### In search of the right biaxial strain in the (110) plane: the volume per atom of Cu2ZnSnSe4 (I-4)

Calculations with r2SCAN, performed in GPAW, are used to locate the biaxial strain in the (110) plane at which Cu2ZnSnSe4 (I-4) has a volume per atom of 23.78 Å³, within 0.03 Å³. Calculations are available only at the following settings: 0, +0.75, +1.5 and +2.25 %.

The search begins at +0.75 %, where the result is 23.34 Å³.

It is well established that stretching a crystal usually gives it more volume. As the current result was too low, the setting +2.25 % was the sensible next choice, and it returned 23.78 Å³.

The result falls within the tolerance, which concludes the search.